Determination of the shear strain between [110] and [001] at which BeSe (zinc blende) attains a target band gap

It was to be determined at which shear strain between [110] and [001] the band gap of BeSe (zinc blende) comes to 2.353 eV within 0.010 eV. Calculations were performed with VASP 6.6.1 at the PBEsol level. No runs can be carried out except at 0, +1.5, +3 and +4.5 %.

A first calculation was made at 0 %, yielding 2.459 eV.

A value above the target was obtained in the first run, which used a setting at one end of the range. The search is therefore continued on the one remaining side, with +1.5 %. The result is 2.394 eV.

A linear estimate from the two most recent runs gives about +2.4 %. Since +3 % is the nearest available setting, it was used. The result was 2.322 eV.

The target of 2.353 eV is bracketed by the results for +1.5 % and +3 %, two neighbouring settings, yet it is not met within the tolerance by either. Of the two, +3 % comes closest, with 2.322 eV. If a straight line is drawn between the results, the target is reached at about +2.4 %.